Finding the share of S replaced by As at which MoS2 (R3m) reaches a target lattice parameter c

The lattice parameter c of MoS2 (R3m) should come to 17.63 Å, within 0.03 Å. Calculations in CP2K 2026.2 with LDA show at which share of S replaced by As this happens. Runs are possible only at 0, 3.12, 5.56 and 12.5 %.

Starting at 5.56 %, the calculation returns 17.51 Å. The value is too low. To learn which way it moves, we run at 12.5 % as well and obtain 17.25 Å. By a straight line through the two latest runs, the target falls at about 2.4 %. The closest setting, 3.12 %, yields 17.64 Å. That is within the tolerance. The search ends after three runs.